# Searching crystals that contain tin for a given minimum direct gap

Here's a search through 14 crystals that contain tin for a minimum direct gap of 3.059 eV (tolerance 0.100 eV). Each minimum direct gap is an LDA calculation in SIESTA, done one candidate at a time. For the geometries, I used structures that had already been relaxed with r2SCAN+rVV10, a different method.

These are the candidates, along with their mean atomic mass, which is already known:

```
candidate     structure  mean atomic mass (u)
SnPb5O8             P-1                    92
HfSnO3              R-3                    69
HfPt2SnSe8         P2/m                   110
Sc6Sn3Te11Se         Cm                   100
Sn8TeSe7             Cm                   102
MgZnSn2O4          P4mm                    49
MgSnS2           P4/nmm                    52
Ge5Sn3Se8            P1                    84
PtSnS4             C2/m                    74
Sn3Bi6Te11Se         Cm                   147
Si3SnO6              R3                    30
Ca2GeSnF8          P4mm                    35
Mg2ZnSn3O6           Pm                    47
NbSn2BiO6            R3                    64
```

Among crystals that contain tin, the earlier data show mean atomic mass and minimum direct gap mostly moving in opposite directions: a higher mean atomic mass usually means a smaller minimum direct gap. The choice of candidates follows that.

1. The first calculation is for SnPb5O8. It gives 2.363 eV.
2. Too low. Moving to a lower mean atomic mass, the next candidate is HfSnO3 (69 u), which gives 3.091 eV.

This crystal fits 3.059 eV, which means the search is over after two runs.